## Selecting among sheets that contain hafnium by ionisation energy

Among 12 sheets that contain hafnium, one is to be found whose ionisation energy equals 6.266 eV within a tolerance of 0.040 eV. The candidates are calculated one after another, with PBEsol in GPAW. The table below lists the band gap of the candidates, taken from earlier calculations.

| candidate | band gap (eV) |
|---|---|
| ZrHf2Se2S4 | 0.7 |
| HfSn3Se4S4 | 0.3 |
| Zr2HfSnO8 | 2.7 |
| ZrHf2Se4S2 | 0.5 |
| Hf2PtSnS8 | 0.9 |
| HfSn3Se2S6 | 0.5 |
| ZrHfTiSnS8 | 0.7 |
| ZrHf3S12 | 0.9 |
| ZrHfSe3S | 0.4 |
| ZrHfSnS6 | 1.0 |
| Zr2Hf2TeSe3S4 | 0.0 |
| ZrHf2PtS8 | 0.8 |

Earlier results for sheets that contain hafnium show a tendency for a larger band gap to go with a higher ionisation energy, and this tendency guides the search.

ZrHf2PtS8 is calculated first. The result is 6.212 eV.

This is too low, so a crystal with a larger band gap is taken next: Hf2PtSnS8, whose band gap is 0.9 eV. It gives 6.268 eV.

The search is concluded here, as this crystal gives the required value.